**Finding the biaxial strain in the (11-20) plane that gives Ga7Sb3P4 (R3m) the wanted strain normal to the plane**

Using PET-OMat-S in UPET, we look for the biaxial strain in the (11-20) plane at which the strain normal to the plane of Ga7Sb3P4 (R3m) equals -0.59 % to within 0.08 %. Keep in mind that calculations are available only at -1.5, -0.75, +0.75 and +1.5 %, so the answer has to be one of these settings.

At +0.75 %, the first calculation yields -0.40 %.

So far the result is too high. Recall that a crystal that is stretched in a plane usually gets thinner across it. Following that, we try +1.5 % next and obtain -0.79 %.

We have run out of settings. The results for +0.75 % and +1.5 %, two neighbours in the list, bracket the target of -0.59 %, but each misses it by more than the tolerance allows. The nearer one is +0.75 % with -0.40 %. Linear interpolation between the two suggests a value of about +1.12 % would hit the target.